**Finding the pressure that sets the minimum direct gap of NaBr (rock salt)**

Target: a minimum direct gap of 4.67 eV for NaBr (rock salt), within 0.04 eV. Setting: pressure. Method: PBE+D4 in CP2K. Calculations are available only at 0, 2, 4 and 6 GPa.

Run one uses 0 GPa and gives 4.13 eV. The search began at an end of the available settings. That result falls short of the target. The next candidate is 2 GPa, on the only side left. It yields 4.37 eV. The last two runs suggest, by a straight line, about 4.5 GPa. The closest setting we can use is 4 GPa. It yields 4.57 eV. The value moved the right way but not far enough. Going on to 6 GPa gives 4.75 eV. Between the neighbouring settings 4 GPa and 6 GPa, the result passes through the target of 4.67 eV. Neither setting is within the tolerance. The nearest result is 4.75 eV at 6 GPa. By linear interpolation, the target would be reached at about 5.1 GPa.

All runs described above are listed below in order.

```
pressure (GPa)	minimum direct gap (eV)
0	4.13
2	4.37
4	4.57
6	4.75
```